Candidates from crystals of space group Pbam for a required band gap

Search over 10 crystals of space group Pbam for a band gap of 1.9 eV, to within 0.2 eV. Calculations: r2SCAN in VASP 6.6.1, one crystal at a time. Volume per atom for each candidate, from earlier calculations:

| candidate | volume per atom (Å³) |
|---|---|
| Ca2HfO4 | 13.11 |
| Ca2SnO4 | 13.12 |
| Ti3Rh5 | 14.40 |
| Nb2S5 | 26.87 |
| V2O5 | 13.58 |
| Ca2GeO4 | 11.88 |
| Nb2Se5 | 30.23 |
| Ba2PbO4 | 17.91 |
| Mg2SiO4 | 8.76 |
| Nb2Pd3Te8 | 28.14 |

Earlier results for crystals of space group Pbam show that those with a larger volume per atom mostly have a smaller band gap. Used this to choose the next candidate.

Began with Ca2SnO4 and got 3.5 eV.

Too high, so next a crystal with a larger volume per atom: Ti3Rh5 (volume per atom 14.40 Å³), which gives 0.0 eV.

Going to a smaller volume per atom because the value is too low: V2O5, volume per atom 13.58 Å³, result 1.5 eV.

Nothing found after three runs. The results and the guiding rule place the wanted volume per atom between 13.12 Å³ and 13.58 Å³. No candidate left untried lies there. Nearest was V2O5, with 1.5 eV.